### Searching among crystals of three elements for a target minimum direct gap

I searched 15 crystals of three elements for one with a minimum direct gap of 3.5 eV, allowing 0.2 eV either way. The minimum direct gap of each candidate came from a separate HSE06@PBE calculation in GPAW. For the crystal structures, a relaxation with another method, PBE, was done first.

Before starting, we already had the mean atomic mass for all candidates, given in the following table.

```
candidate                 mean atomic mass (u)
AlB5N6 (R3)                              13.76
LaYO3 (Pnma)                             55.16
AlB2N3 (Cm)                              15.10
Hf3Ge3N8 (Imm2)                          61.82
Na3ICl2 (P-3m1)                          44.46
Si5PbN8 (Pm)                             32.83
Ge3Pb2C5 (C2)                            69.23
MgZnS2 (P-4m2)                           38.45
Al2InP3 (Imm2)                           43.62
In2Ge2O7 (Fd-3m)                         44.26
Y2ZnSe4 (I-42m)                          79.87
YAlO3 (cubic perovskite)                 32.78
Sr2Ta2O7 (Fd-3m)                         59.01
WMoO6 (Cmm2)                             46.97
Zn5CdO6 (P3m1)                           44.61
```

Earlier results for crystals of three elements show that those with a higher mean atomic mass mostly have a smaller minimum direct gap. That gives a sensible way to choose which candidate to try. Starting with LaYO3, the calculated minimum direct gap is 7.1 eV. The result is above the target. I therefore moved to a crystal with a higher mean atomic mass, namely Y2ZnSe4 (79.87 u), which gives 2.8 eV. The last two results, joined by a straight line, reach the target at a mean atomic mass near 75.85 u. Ge3Pb2C5 is the nearest remaining candidate, at 69.23 u, and comes out at 1.7 eV. This time the rule of thumb failed: Ge3Pb2C5 ended up further from the target. Clearly there is more to it than the mean atomic mass, but the search continues. Since the value falls short, the next candidate is Sr2Ta2O7, whose mean atomic mass of 59.01 u is lower. The result is 3.5 eV. This is close enough to the target of 3.5 eV, so the search ends here, after four runs.